The aim was a band gap of 0.47 eV for Ga3In3Se4S2 (Cm), to within 0.03 eV, by adjusting the share of Ga replaced by Al. The calculations used PBE+D3(BJ) in SIESTA 5.4.2. Please keep in mind that only 0, 33.3, 66.7 and 100 % can be computed. Intermediate settings are not accessible.

At 100 %, the calculation gives 1.07 eV. Since the starting point was an extreme setting and the result was too high, the search can only move in one direction. The next candidate is 66.7 %, and it yields 0.96 eV. Still short of the target, though moving the right way. A run further along, at 33.3 %, gave 0.68 eV. A straight line through the last two runs reaches the target at about 8 %. The nearest available setting is 0 %, which gave 0.47 eV. This agrees with 0.47 eV within the tolerance, so no further runs are needed.

For reference, the table below lists all runs described above, in the order in which they were made.

| share replaced (%) | band gap (eV) |
|---|---|
| 100 | 1.07 |
| 66.7 | 0.96 |
| 33.3 | 0.68 |
| 0 | 0.47 |